**Finding the biaxial strain in the (001) plane that gives Ni2Pd2SiGe3 (Pm) a desired volume per atom**

At which biaxial strain in the (001) plane does the volume per atom of Ni2Pd2SiGe3 (Pm) come to 14.898 Å³, within a tolerance of 0.004 Å³? To answer this, a series of SevenNet-l3i5 calculations was run in SevenNet. Calculations are available only at 0, +1, +2 and +3 %, so the answer can be given only in terms of these settings.

Starting at +2 %, the first run returns 14.946 Å³. The value obtained so far is too high, and since stretching a crystal usually gives it more volume, the next run was placed at +1 %, which gave 14.925 Å³. A linear estimate from the two latest runs gives about −0.3 % for the target, and the nearest available setting, 0 %, produces 14.897 Å³. The search concludes at 0 % with a value of 14.897 Å³, meeting the target of 14.898 Å³ after three runs.